**Search among films with (001) faces for a target electron affinity**

The aim is to find, among 10 films with (001) faces, one with an electron affinity of 5.12 eV within 0.10 eV. Candidates are calculated one at a time with TPSS in VASP. The structures used were those relaxed previously with PBE, a separate method.

The table below lists the band gap for each candidate, taken from earlier calculations.

```json
[
  {"candidate": "ScInN2(001)", "crystal structure": "–", "film": "9 Å, In at the surface", "band gap (eV)": 0.402},
  {"candidate": "MgTi2O5(001)", "crystal structure": "Cmcm", "film": "10.1 Å", "band gap (eV)": 2.316},
  {"candidate": "Zr3Ti3Se4O8(001)", "crystal structure": "–", "film": "8 Å, Se at the surface", "band gap (eV)": 1.078},
  {"candidate": "Zr3Ti3S4O8(001)", "crystal structure": "–", "film": "8 Å, S at the surface", "band gap (eV)": 1.538},
  {"candidate": "MgF2(001)", "crystal structure": "rutile", "film": "10.8 Å", "band gap (eV)": 6.344},
  {"candidate": "ZrTiO4(001)", "crystal structure": "–", "film": "8 Å, O at the surface", "band gap (eV)": 2.560},
  {"candidate": "SnS2(001)", "crystal structure": "Fd-3m", "film": "13.2 Å", "band gap (eV)": 0.953},
  {"candidate": "ZrO2(001)", "crystal structure": "I4_1/amd", "film": "16.2 Å", "band gap (eV)": 3.229},
  {"candidate": "KF(001)", "crystal structure": "rock salt", "film": "10.8 Å", "band gap (eV)": 5.346},
  {"candidate": "TaAlO4(001)", "crystal structure": "C2/m", "film": "18.6 Å", "band gap (eV)": 3.845}
]
```

Earlier results for films with (001) faces show that those with a larger band gap mostly have a smaller electron affinity. This guides the choice of candidates.

1. The search begins with TaAlO4(001). Its electron affinity is calculated as 3.01 eV.
2. Since the result is too low, Zr3Ti3Se4O8(001) is chosen next for its smaller band gap of 1.078 eV. The result is 5.18 eV.

The crystal therefore meets the requirement, and the search stops after two runs.